A crystal with the wanted Debye temperature among crystals of three elements

Using VASP 6.6.1 with r2SCAN, candidates among 13 crystals of three elements are calculated one by one until one has a Debye temperature of 145.11 K, within 10.00 K. Earlier calculations give the mean nearest-neighbour distance of each candidate:

| candidate | structure | mean nearest-neighbour distance (Å) |
|---|---|---|
| Rh3Si2Se2 | R-3m | 2.443 |
| LaTlSe2 | R-3m | 3.111 |
| KGeSb | P6_3mc | 2.971 |
| CsHgSb | P6_3/mmc | 3.247 |
| CdSiAs2 | I-42d | 2.437 |
| LaYO3 | P3m1 | 2.328 |
| InAlN2 | Pmc2_1 | 1.956 |
| Mg4TeS3 | Cm | 2.491 |
| Co3PtSi4 | R3 | 2.340 |
| AgInTe2 | P4/mmm | 2.984 |
| CdGeN2 | I-42d | 1.967 |
| NbFeBi | half-Heusler | 2.618 |
| Mg5Se4S | Immm | 2.680 |

Choice of candidate uses a trend from earlier results: among crystals of three elements, those with a larger mean nearest-neighbour distance mostly have a lower Debye temperature. First candidate: InAlN2, with a Debye temperature of 560.81 K. The result is above target. Next comes CsHgSb, whose mean nearest-neighbour distance is larger at 3.247 Å, and it gives 138.63 K. Close enough to 145.11 K, so this crystal is the answer. Stopped after two runs.